For SrS (rock salt), I determine with PBEsol calculations in SIESTA the pressure at which the volume per atom comes to 25.246 Å³ within 0.100 Å³. Only the settings 0, 2, 4, 6 and 8 GPa could be computed, so the answer has to be chosen from among them.

I start at 2 GPa and obtain 25.956 Å³. At this point my result was too high. It is known that pressure lowers the volume per atom, so the next setting I chose was 6 GPa, and it yielded 24.509 Å³. A linear estimate from the last two points gives about 4.0 GPa. I therefore run at 4 GPa, the nearest available setting, and get 25.180 Å³. This matches the target of 25.246 Å³ within the tolerance, so I stopped the search after three runs.

The table below lists all runs described above, in the order in which I performed them.

| pressure (GPa) | volume per atom (Å³) |
|---|---|
| 2 | 25.956 |
| 6 | 24.509 |
| 4 | 25.180 |